For TaNbCo4 (P-6m2), the aim is to locate the biaxial strain in the (0001) plane at which the strain normal to the plane equals 0.678 % within 0.100 %. The runs below were done with PBE in VASP 6.6.1. For this question the available runs cover -1.6, -0.8, +0.8 and +1.6 % only.

Starting at +0.8 %, the calculation gives -0.595 %.

So far the result is too low. It is known that a crystal that is stretched in a plane usually gets thinner across it, so -1.6 % is the natural next step, and it gives 1.273 %.

A linear estimate from the last two results puts the target near -0.84 %, so the next run is at -0.8 %, the closest setting available, and gives 0.630 %.

The value is close enough to the target of 0.678 %, which ends the search after three runs.

The runs described above are listed in the table below in the order in which they were made.

```
strain (%)  normal strain (%)
0.8                    -0.595
-1.6                    1.273
-0.8                    0.630
```